**Screening crystals of space group Pm-3m by transverse speed of sound**

This search goes through 13 crystals of space group Pm-3m for a transverse speed of sound of 5.825 km/s, within 0.200 km/s. PBE calculations in VASP treat one candidate at a time. Below is the volume per atom for each candidate, as found in earlier calculations.

\begin{tabular}{lr}
\hline
candidate & volume per atom (Å³) \\
\hline
ScGa3N4 & 10.353 \\
Sc4SeN3 & 13.860 \\
AlNi3C & 10.740 \\
Na4Br3F & 24.723 \\
CaB6 & 10.195 \\
Ti3AuC & 14.619 \\
Yb3SnO & 21.454 \\
Li4I3Cl & 25.090 \\
ZnCo3C & 10.405 \\
ScAl3N4 & 9.384 \\
ScIn3N4 & 12.715 \\
Y3PbC & 23.773 \\
Sc3GaN4 & 11.219 \\
\hline
\end{tabular}

For crystals of space group Pm-3m, earlier results link a larger volume per atom to a lower transverse speed of sound in most cases, which helps pick the next candidate.

Y3PbC comes first. Its transverse speed of sound is 2.955 km/s.

That is too low, so the next candidate has a smaller volume per atom: Sc3GaN4, at 11.219 Å³. It gives 5.377 km/s.

Too low. Next comes CaB6, with a smaller volume per atom of 10.195 Å³. Result: 5.901 km/s.

A match. Search finished after three runs.